We search 14 crystals of space group Cm that contain arsenic for one with a density of 5.524 g/cm³, within 0.200 g/cm³. Each candidate is calculated in turn with PBEsol in Quantum ESPRESSO. We already know the mean atomic mass of all candidates. It is listed here.

| candidate | mean atomic mass (u) |
|---|---|
| AlGa3AsP3 | 50.50 |
| AuHgPbAs2 | 150.92 |
| Al3InAs3N | 54.32 |
| Ga4AsP3 | 55.84 |
| In2AsP | 83.88 |
| AlIn4SbAs5P | 84.47 |
| Al3AsP2 | 36.30 |
| Ga3InSb2As2 | 89.67 |
| AlB3As2P2 | 33.90 |
| Au4AsP5 | 101.77 |
| AlGa2AsP2 | 50.55 |
| Al2GaSb2As | 73.69 |
| Al4AsP3 | 34.47 |
| In4AsP3 | 78.39 |

For crystals of space group Cm that contain arsenic, earlier results suggest that the mean atomic mass and the density tend to rise together. That helps in choosing which candidate to try. The first candidate is AuHgPbAs2, and its density comes out as 10.607 g/cm³. Too high, so we pick a lower mean atomic mass. For In4AsP3, with 78.39 u, we get 4.989 g/cm³. Linear estimation from the last two results points to a mean atomic mass of about 85.30 u. Next is AlIn4SbAs5P, closest at 84.47 u, giving 5.118 g/cm³. We need a higher value, so we choose Ga3InSb2As2 with its higher mean atomic mass of 89.67 u. It gives 5.542 g/cm³. So this is the crystal that matches the target of 5.524 g/cm³, and the search ends.